We want to find the biaxial strain in its plane at which NbWTe2S2 (single layer) has a density of states near the Fermi level of 0.72 states/eV per atom, within 0.01 states/eV per atom. The runs are done with PBEsol, using GPAW. It is worth stating the constraint explicitly: the only settings available for runs are -1, -0.5, 0, +0.5 and +1 %.

Starting at 0 %, we find 0.77 states/eV per atom. We are too high, but one run does not show which direction lowers the value. A second run at +0.5 % gives 0.74 states/eV per atom. From a linear estimate based on the last two runs, the target should lie near +0.83 %. The run at +1 %, as close as the settings allow, gives 0.72 states/eV per atom. This is within the tolerance, and the search is complete after three runs.